**Selecting from crystals of space group C2 by band gap**

This search goes through 13 crystals of space group C2 to find one with a band gap of 7.2 eV within 0.2 eV. The calculations use HSE06@PBE in GPAW, one crystal at a time. Structural relaxation had been done separately, with LDA, prior to the calculations reported here. Each candidate's mean atomic mass, which is known beforehand, is given below.

```
candidate	mean atomic mass (u)
AlGaP2O8	23.89
Si2CO6	18.24
TaGaO4	52.44
Hf2SiGe3N8	51.07
CdHg5Te6	156.75
Li2TaNbO6	38.37
Si3Ge3N8	29.59
Hf3Ge3N8	61.82
Ca2MgCdSi4O12	26.06
LaYTaNbO8	52.47
LaYTa2O8	59.81
Zn2Cd4Te4SeS	100.15
Mg5CdTe6	83.29
```

For crystals of space group C2, previous results indicate that the band gap is mostly smaller where the mean atomic mass is higher. This trend is used to choose candidates.

The search begins with Zn2Cd4Te4SeS. Its calculated band gap is 1.5 eV. The result lies below the target. We therefore move to a lower mean atomic mass and calculate Si2CO6 (18.24 u), which yields 8.4 eV. Following a straight line through the last two results, the target should lie near a mean atomic mass of 32.49 u. The closest remaining candidate, Si3Ge3N8 at 29.59 u, gives 4.7 eV. From a linear estimate through the last two results, the target lies near a mean atomic mass of 21.92 u. The closest remaining candidate is AlGaP2O8, at 23.89 u, which gives 7.1 eV. Since this is within the tolerance of the target, no further crystals need to be examined.